We seek the pressure at which Pt (fcc) has a lattice parameter a of 3.921 Å, to within 0.004 Å, and determine it with LAK calculations in VASP. We are restricted to the settings 0, 4, 8 and 16 GPa, since these are the only ones for which calculations can be run.

A first calculation at 0 GPa yields 4.004 Å. The value so far is too high. Since pressure usually shortens the lattice parameters, the next setting lies on the side that corrects this, and it is 4 GPa. It gives 3.980 Å. The last two runs, joined by a straight line, point to roughly 13.8 GPa. At 16 GPa, the nearest available setting, the result is 3.920 Å. This is close enough to the target, and no further run is needed.